# On the choice of biaxial strain in the (001) plane for a specified density of states near the Fermi level in Fe (I4/mmm)

The target is a density of states near the Fermi level of 1.164 states/eV per atom for Fe (I4/mmm), with a tolerance of 0.005 states/eV per atom. The biaxial strain in the (001) plane is varied between runs, each calculated with r2SCAN in the unnamed plane-wave code. At settings other than 0, +0.8, +1.6 and +2.4 %, no runs could be done.

At 0 %, the first calculation yields 1.062 states/eV per atom. At the outermost setting the first result falls short of the target. The remaining candidates all lie on one side of it, so +1.6 % follows, with the result 1.141 states/eV per atom. By a linear estimate based on the last two runs, the target lies at about +2.07 %. The next run is therefore at +2.4 %, with the result 1.167 states/eV per atom. With this value the tolerance is met, and the search is complete.